The goal is a work function of 5.03 eV, within 0.01 eV, for NiAu3 (Cu3Au type). The setting to adjust is the thickness of a film with (111) faces, and each run uses PBE in SIESTA 5.4.2. You may choose from 4.6, 6.9, 9.2 and 11.5 Å, and no other settings are possible.

We start at 4.6 Å and obtain 5.19 eV. Since the starting setting was an extreme one and its result came out too high, the search can only move in one direction. Trying 9.2 Å gives 5.06 eV. Further along the same way, at 11.5 Å, the result is 5.03 eV. Since this is within the tolerance, no further runs are needed. In total the search took three runs.